# Selecting from films with (110) faces by work function

Task: among 11 films with (110) faces, find one whose work function is 4.87 eV, within 0.04 eV. Candidates are computed one after another. We use PBEsol in GPAW. Earlier calculations give the mean nearest-neighbour distance of each candidate. The table lists these values.

| candidate | crystal structure | film | mean nearest-neighbour distance (Å) |
|---|---|---|---|
| Al2CoNi(110) | P4/mmm | 6.0 Å | 2.4260 |
| Al2CoAg(110) | P4mm | 6.8 Å | 2.4655 |
| MgAu(110) | CsCl type | 11.5 Å | 2.7943 |
| AgSnPb(110) | Fmmm | 4.9 Å | 2.8788 |
| CoSi(110) | CsCl type | 11.7 Å | 2.3376 |
| WSi2(110) | I4/mmm | 6.8 Å | 2.5306 |
| NbP(110) | I4_1md | 5.9 Å | 2.4515 |
| MnInNi2(110) | Heusler | 4.2 Å | 2.4702 |
| AlIr(110) | CsCl type | 4.2 Å | 2.5831 |
| LiAl(110) | Fd-3m | 4.5 Å | 2.6853 |
| CoNiSi4(110) | I4_1/amd | 5.7 Å | 2.2933 |

The choice rests on earlier results for films with (110) faces. There, a larger mean nearest-neighbour distance mostly comes with a smaller work function.

First candidate: WSi2(110), with a work function of 4.41 eV. This is too low. So a crystal with a smaller mean nearest-neighbour distance comes next. That is CoSi(110), with a mean nearest-neighbour distance of 2.3376 Å. It gives 4.92 eV. The value is too high. We choose Al2CoNi(110), whose mean nearest-neighbour distance is larger, at 2.4260 Å. It returns 4.87 eV. Al2CoNi(110) meets the target with 4.87 eV. The search took three runs.